A search over the strain along [0001] under uniaxial stress for a chosen mean nearest-neighbour distance of AuSn (NiAs type)

At which strain along [0001] under uniaxial stress does the mean nearest-neighbour distance of AuSn (NiAs type) reach 2.853 Å, within 0.002 Å? We answer this with a series of r2SCAN calculations in GPAW 26.7.0. Only the settings -1.5, -0.75, 0, +0.75 and +1.5 % were available for the calculations, and any answer must be drawn from them.

At -0.75 %, the initial run gives 2.832 Å. The value so far was too low. Because stretching a crystal usually moves its atoms apart, the next run used +0.75 %, which gave 2.853 Å. The value is therefore acceptable, and the search concludes after two runs in total.